## Adjusting the biaxial strain in the (001) plane to set the minimum direct gap of MgZnF4 (P-42_1m)

We sought the biaxial strain in the (001) plane at which MgZnF4 (P-42_1m) had a minimum direct gap of 4.63 eV, within 0.01 eV, and answered the question with LDA in VASP 6.6.1. The atomic positions and cells had been relaxed with PBE before the present calculations were made. Only the settings -1, 0, +1 and +2 % were open to calculation.

The search began at +1 %, where the value came out at 4.69 eV. As the result lay above the target and the direction was not yet known, a second run was made at -1 %. This gave 4.79 eV. A linear estimate from the last two runs placed the target near +2.2 %. The run was made at the nearest available setting, +2 %, and gave 4.63 eV. This was within the tolerance: +2 % gave 4.63 eV, and the target of 4.63 eV was reached after three runs.

All calculations mentioned in this section appear below, listed in the sequence in which they were run.

```
strain (%)  minimum direct gap (eV)
1                              4.69
-1                             4.79
2                              4.63
```